# Exercise: searching crystals that contain tellurium for a wanted Young's modulus

Exercise: which of 11 crystals that contain tellurium has a Young's modulus of 77.4 GPa, within 1.0 GPa? The Young's modulus is calculated with Stillinger-Weber in LAMMPS, one candidate at a time. The table lists the volume per atom for each candidate. These values come from earlier calculations.

```
candidate           volume per atom (Å³)
Zn2TeSe (Pmc2_1)                  25.621
Zn3HgTe3S (Pmm2)                  27.338
Cd8Te6SeS (F-43m)                 31.922
Zn3CdTe2SeS (Cm)                  26.050
Zn5Te2SeS2 (C222)                 23.960
ZnCd2Hg2Te5 (Imm2)                32.659
Zn2CdHg2Te5 (Cm)                  31.506
Zn4TeSe3 (Cm)                     24.299
ZnCd3Te3S (Amm2)                  29.903
ZnCd3Te3Se (Amm2)                 30.899
Hg4TeSeS2 (Pmm2)                  27.795
```

What do earlier results tell us? For crystals that contain tellurium, the Young's modulus is mostly lower when the volume per atom is larger. We pick candidates with this in mind. For Hg4TeSeS2, the first candidate, we get 51.1 GPa. This is too low. So we pick a crystal with a smaller volume per atom: Zn5Te2SeS2, with 23.960 Å³. It gives 82.2 GPa. A linear estimate from the last two results gives a volume per atom of about 24.552 Å³. Among the crystals left, Zn4TeSe3 is nearest, at 24.299 Å³. There we get 85.3 GPa. For Zn4TeSe3 the value moved the wrong way. The rule of thumb fails here. The volume per atom alone does not decide the result. We continue. We are too high. A crystal with a larger volume per atom should help. Zn3CdTe2SeS has 26.050 Å³ and gives 77.5 GPa. This matches the target of 77.4 GPa, so this crystal is the answer.